The task: find the pressure that gives SrLi2Ta2S7 (I4/mmm) a lattice parameter a of 4.8026 Å, within 0.0040 Å. We use PBE in the unnamed code. Only the settings 0, 2, 4 and 8 GPa are available for a run, and the search stays within them.

A first run at 0 GPa returns 4.8788 Å. At this point the value is too high. The next run uses 4 GPa, because pressure usually shortens the lattice parameters, and it gives 4.8460 Å.

A linear estimate from the last two runs puts the target near 9.3 GPa. We run the nearest available setting, 8 GPa, and obtain 4.8031 Å. That is close enough to the target of 4.8026 Å, and the search ends here.